At which biaxial strain in the (001) plane does the mean nearest-neighbour distance of ZrRu (CsCl type) equal 2.7805 Å, within 0.0040 Å? The question is answered by PBEsol calculations in the unnamed plane-wave code. Runs are restricted to the settings -3, -1.5, 0, +1.5 and +3 %.

The first run, at 0 %, gives 2.7988 Å. At this stage the result was too high. It is known that stretching a crystal usually moves its atoms apart. Accordingly, the search moved to -3 %, where the calculated value was 2.7661 Å. The straight line through the two most recent points crosses the target at about -1.7 %. A run at -1.5 %, the nearest available setting, gives 2.7823 Å. This satisfies the tolerance. In total the search comprised three runs.